Among 13 films that contain antimony, the goal is an electron affinity of 3.892 eV, within 0.030 eV. Candidates are calculated individually with PBEsol using GPAW. The atomic positions and cell shapes were taken from a prior r2SCAN relaxation.

The table below lists the band gap of each candidate, as known from earlier calculations.

```
candidate           crystal structure    film  band gap (eV)
ZnSnSb2(110)                    I-42d   4.4 Å          0.564
In2SbAs(11-20)                    R3m   6.7 Å          0.344
AlIn2Sb3(010)                    Imm2   6.8 Å          0.281
Ga3InSb2As2(11-20)               P3m1   8.6 Å          1.090
AlGa2Sb2As(11-20)                P3m1   8.5 Å          0.824
Al2GaSb2As(010)                  Imm2  12.7 Å          0.503
Al2SbP(11-20)                     R3m   4.1 Å          1.854
AlIn2Sb2As(010)                  Imm2  19.8 Å          0.279
KCdSb(100)                     P4/nmm   4.8 Å          0.495
AlSb(11-20)                  wurtzite   6.5 Å          0.633
GaIn2SbAs2(010)                    Cm   6.4 Å          0.335
Al2GaSb3(010)                    Imm2  19.6 Å          0.661
PtSbAs(001)                     P2_13   6.2 Å          0.304
```

For films that contain antimony, earlier results show that those with a larger band gap mostly have a smaller electron affinity. That helps decide which candidate to try next.

1. I started with ZnSnSb2(110), whose electron affinity comes out as 4.170 eV.
2. Too high, so the next choice is AlGa2Sb2As(11-20), whose band gap is larger at 0.824 eV. The result is 3.879 eV.

With this result the crystal counts as a match for 3.892 eV, and no further candidates need to be checked.